**Picking a crystal by its effective electron mass from among crystals that contain magnesium**

I had 8 crystals that contain magnesium and wanted one with an effective electron mass of 0.8 mₑ, give or take 0.1 mₑ. Using r2SCAN-L in VASP, I calculated the effective electron mass for one candidate after another.

Earlier calculations already give the minimum direct gap of each candidate, and I have collected them in the table below.

```
candidate   structure  minimum direct gap (eV)
MgHgTe2         I-42d                     1.10
Mg2AlCuS4       I-42m                     2.45
MgSc2O4           R3m                     3.45
Mg2InCuS4       I-42m                     1.36
MgHgS2          I-42d                     1.50
MgZrN2           P3m1                     3.13
Mg2ScCuS4       I-42m                     2.26
Mg4CdSe3S2      I-4m2                     2.45
```

Among crystals that contain magnesium, earlier results suggest that a larger minimum direct gap mostly goes with a larger effective electron mass. That gave me a way to choose.

I began with Mg2AlCuS4 and got 0.3 mₑ. The result is below the target, so I picked MgSc2O4, whose minimum direct gap is larger at 3.45 eV. It gives 0.8 mₑ. So this is the crystal the search was meant to find.